At what strain along [0001] under uniaxial stress does the transverse strain of Co2Ni2PdPt (P3m1) reach -0.217 %, within 0.050 %? Calculations with EAM in LAMMPS 22 Jul 2025 answer this. Runs are possible only at -1.6, -0.8, +0.8 and +1.6 %.

The first run, at -0.8 %, gives 0.236 %. So far the result is too high. We know that a crystal that is stretched in one direction usually shrinks across it. That points to +1.6 %, which gives -0.432 %.

A straight line through the last two results points to +0.83 %. The nearest setting we can use is +0.8 %. It gives -0.219 %. This is within the tolerance. The search ends.